The volume per atom of RbGaCuN2 (P-4m2) should come to 16.710 Å³, within 0.010 Å³. Calculations in VASP 6.6.1 with LDA show at which strain along [001] under uniaxial stress this happens. Runs are possible only at 0, +1, +2 and +3 %.

The first try uses 0 % and yields 16.554 Å³. The value so far is too low. Since stretching a crystal usually gives it more volume, the next run uses +1 %. It gives 16.627 Å³.

A linear estimate places the target at about +2.1 %. Since +2 % is the nearest available setting, the next run uses it and gives 16.714 Å³. This lies within the tolerance, so the search ends after three runs.